This part asks at which strain along [001] under uniaxial stress the volume per atom of Mn3O4 (I4_1/amd) comes to 11.598 Å³, with a tolerance of 0.008 Å³. To answer this, calculations were run with PBE in VASP 6.6.1. It should be kept in mind that runs are possible only at -2.25, -1.5, -0.75 and 0 %.

The value at 0 %, the first setting tried, is 11.653 Å³. The current result is too high. From physics it is known that stretching a crystal usually gives it more volume. Following this, the next run used −0.75 % and gave 11.614 Å³.

This moved in the right direction, but not by enough. A run further on, at −2.25 %, gives 11.537 Å³. With the target between the results for −2.25 % and −0.75 %, the setting −1.5 % is tried next. It gives 11.576 Å³. Between −1.5 % and −0.75 % there are no further settings to try, and the target of 11.598 Å³ lies between their results without either being within the tolerance. The closest result is 11.614 Å³, obtained with −0.75 %. A straight line between the two points crosses the target at about −1.07 %.